Runs with vdW-DF-cx in SIESTA are made on 12 films that contain nickel, one candidate at a time, to find one with a net spin moment per atom of 0.42 μB to within 0.05 μB. Before these calculations, all structures were relaxed with PBEsol. From earlier work, the density of states near the Fermi level of each candidate is as follows.

```
candidate       crystal structure                    film  DOS within 0.2 eV of the Fermi level (states/eV per atom)
Ni2Pt(001)                   P2/m                   6.3 Å                                                        1.7
Fe3Ni5Ru2(110)                  –  9 Å, Ru at the surface                                                        1.5
Fe5CoNi2(010)                Cmm2                   3.8 Å                                                        1.2
FeNi(100)                  P4/nmm                   7.3 Å                                                        1.1
FeNiB(010)                   Ima2                   5.0 Å                                                        0.9
Ni5Pd(001)                   P2/m                  18.3 Å                                                        1.7
NiCu(001)                    C2/m                   8.5 Å                                                        1.2
NiPd3(001)                   C2/c                   6.6 Å                                                        1.8
Fe3Co2Ni5(110)                  –  9 Å, Co at the surface                                                        1.0
CoNiRu(11-20)                P3m1                   5.1 Å                                                        1.7
Fe3Ni5Cu2(110)                  –  9 Å, Cu at the surface                                                        0.8
NiPt(11-20)               WC type                   6.7 Å                                                        1.7
```

The choice is steered by earlier results for films that contain nickel, in which density of states near the Fermi level and net spin moment per atom mostly move in opposite directions, a higher density of states near the Fermi level going with a smaller net spin moment per atom.

Starting with Fe3Ni5Ru2(110): 1.19 μB. That is too high, so a crystal with a higher density of states near the Fermi level is next: NiPd3(001), whose density of states near the Fermi level is 1.8 states/eV per atom. It gives 0.43 μB. That is the one. Two runs in all.